## Searching crystals that contain magnesium for the desired band gap

This section follows a search through 9 crystals that contain magnesium for a band gap of 0.507 eV, with a tolerance of 0.100 eV, where each candidate was calculated in turn with rMS-RPBEl in VASP. Previous calculations supply the formation energy for all candidates, listed in the table that follows.

\begin{tabular}{lrr}
\hline
candidate & structure & formation energy (eV/atom) \\
\hline
MgBi2O6 & C2/m & -0.9136 \\
MgZnS2 & P3m1 & -1.0467 \\
MgSiSe3 & R-3 & -0.5603 \\
Mg2HfGeSe6 & R3 & -0.8086 \\
Mg2SiGeSe6 & R3 & -0.5043 \\
MgSb2O6 & C2/m & -1.4509 \\
MgCdS2 & P3m1 & -0.9921 \\
MgHgS2 & P3m1 & -0.7313 \\
MgP2O6 & C2/m & -2.0603 \\
\hline
\end{tabular}

Since earlier results for crystals that contain magnesium mostly pair a higher formation energy with a smaller band gap, candidates were chosen with this in mind.

The search begins with MgZnS2, which gives a band gap of 2.808 eV. To bring the value down, the search moves to a higher formation energy and takes Mg2SiGeSe6 (-0.5043 eV/atom), which gives 0.555 eV. That matches 0.507 eV within the tolerance, so this crystal is the one being looked for.